The task is to find the pressure at which TiWO5 (I4mm) has a density of 4.381 g/cm³, within 0.030 g/cm³, using r2SCAN calculations in GPAW. The calculations can only be run at a fixed set of settings: 0, 4, 8, 12 and 16 GPa.

At 0 GPa, the starting point, the result is 4.269 g/cm³. It is well established that pressure raises the density. Given that the current value is too low, 4 GPa is the natural next choice, and it yields 4.395 g/cm³. At 4 GPa, with 4.395 g/cm³, the target of 4.381 g/cm³ is reached within the tolerance. For exactly 4.381 g/cm³, interpolation between the runs gives a setting of about 3.56 GPa.